# Finding the strain along [100] under uniaxial stress that gives a target mean nearest-neighbour distance for Si9Ge (I-4m2)

The aim is the strain along [100] under uniaxial stress at which Si9Ge (I-4m2) has a mean nearest-neighbour distance of 2.3520 Å (tolerance 0.0009 Å). Runs were done with Tersoff in LAMMPS. There are no runs outside -1.6, -0.8, 0, +0.8 and +1.6 %, so intermediate settings cannot be checked.

The initial calculation at −0.8 % gives 2.3535 Å. The value so far is too high. Since stretching a crystal usually moves its atoms apart, the next setting to try is −1.6 %, which gives 2.3492 Å. No setting hits the target. −1.6 % and −0.8 % are neighbours and bracket 2.3520 Å, but neither result is within the tolerance. The closest is −0.8 %, at 2.3535 Å. Linear interpolation between the two puts the target at about −1.08 %.